### Finding the strain along [1-100] under uniaxial stress that gives ZnO (wurtzite) the wanted uniaxial stress

We look for the strain along [1-100] under uniaxial stress that gives ZnO (wurtzite) a uniaxial stress of -2.2 GPa, within 0.2 GPa, using r2SCAN+D3(BJ)-ATM calculations in the unnamed code. Runs can only be set up at the following settings: -2, -1, +1 and +2 %.

At -1 %, the first run gives -1.2 GPa. So far the result is too high, and it is known that more stretching needs more tensile stress. The search therefore continues with -2 % and obtains -2.3 GPa. This result lies within the tolerance, and the search ends here.